## Which value of the biaxial strain in the (001) plane brings WMoO6 (Pm) to the wanted volume per atom

The question was what biaxial strain in the (001) plane brings the volume per atom of WMoO6 (Pm) to 12.76 Å³, give or take 0.01 Å³. I searched for the answer with rev-vdW-DF2 in VASP. The settings available to me are 0, +1.2, +2.4 and +3.6 %, and nothing in between.

I began with 0 %, which gave 12.73 Å³. The last result was too low, and since stretching a crystal usually gives it more volume, +1.2 % was the sensible next setting. That run gave 12.80 Å³. I ended without a setting that works. 0 % and +1.2 % are adjacent settings whose results bracket 12.76 Å³, yet both miss the tolerance. 0 % comes closest at 12.73 Å³, and interpolating linearly puts the target near +0.5 %.